The goal is to find the thickness of a film with (11-20) faces at which the surface energy for AlGaInN3 (P3m1) comes to 1.767 J/m², within 0.008 J/m². I ran PBEsol calculations in Quantum ESPRESSO 7.5 at several settings. We can only run at 4.9, 6.5, 8.1 and 9.8 Å, which means the closest match among those is the best we can report.

The first setting tried is 6.5 Å, which gives 1.630 J/m². The value is below the target, but a single run doesn't show the direction. A second run at 4.9 Å gives 1.762 J/m². That sits within the tolerance of the target, so no further runs are needed. Total: two runs.